For Al3Ga2InP6 (Cm), the share of P replaced by N is varied until the lattice parameter c comes to 5.901 Å within 0.060 Å. Method: PBEsol, program: VASP. Runs are possible only at the following settings: 0, 16.7, 66.7, 83.3 and 100 %.

The first run is made at 16.7 %. Result: 6.569 Å. This is too high. The direction is not known from one run, so a second run is made at 0 %. It gives 6.765 Å.

The linear estimate is about 74 %. Nearest setting: 66.7 %. Result: 5.918 Å. The value is within the tolerance, and the search was stopped here, after three runs.